The question is at which biaxial strain in the (001) plane the band gap of MgGe2SnN4 (Cm) equals 0.958 eV, to within 0.020 eV. It is answered by PBEsol calculations carried out in VASP. Runs are available only at the following settings: -2.4, -1.2, 0, +1.2 and +2.4 %.

Run 1, at −1.2 %: 0.698 eV. The value is too low, and the direction of change is not yet known. A second run at −2.4 % gives 0.566 eV. A straight line through the last two runs reaches the target at about +1.2 %. The nearest available setting is +1.2 %, which gives 0.955 eV. The result agrees with the target of 0.958 eV within the tolerance. The search is complete after three runs.